Which of the films with (11-20) faces that contain nitrogen has the wanted electron affinity

The aim is to identify, among 11 films with (11-20) faces that contain nitrogen, a crystal with an electron affinity of 4.2 eV within 0.1 eV, calculating the electron affinity of one candidate after another with PBEsol in SIESTA. Values of the band gap from earlier calculations are available for all candidates and are shown below.

| candidate | crystal structure | film | band gap (eV) |
|---|---|---|---|
| Li2SnN2(11-20) | P-3m1 | 4.9 Å | 0.45 |
| CdGeN2(11-20) | P3m1 | 4.9 Å | 0.27 |
| Ga2PN(11-20) | R3m | 3.5 Å | 2.42 |
| In5As3N2(11-20) | R3m | 4.0 Å | 1.49 |
| Al3InN4(11-20) | P3m1 | 6.4 Å | 1.59 |
| ScGaN2(11-20) | P3m1 | 6.7 Å | 2.12 |
| InN(11-20) | wurtzite | 9.0 Å | 0.51 |
| ScAlInN3(11-20) | P3m1 | 6.2 Å | 0.35 |
| Ca2NCl(11-20) | P-3m1 | 7.2 Å | 1.33 |
| InAlN2(11-20) | P3m1 | 6.6 Å | 1.27 |
| AlGaAsN(11-20) | P3m1 | 3.6 Å | 2.25 |

Earlier results for films with (11-20) faces that contain nitrogen show that those with a larger band gap mostly have a smaller electron affinity, and this guides the choice of candidates. The search opens with Ga2PN(11-20), for which the result is 3.3 eV. As the result is too low, the search moves to a smaller band gap and takes Al3InN4(11-20) (1.59 eV), which comes out at 3.9 eV. Following a straight line through the last two results, the target should lie at a band gap of about 1.17 eV. The nearest candidate still available is InAlN2(11-20), with 1.27 eV, and it gives 4.2 eV. This result lies within the tolerance, and the crystal is the one sought.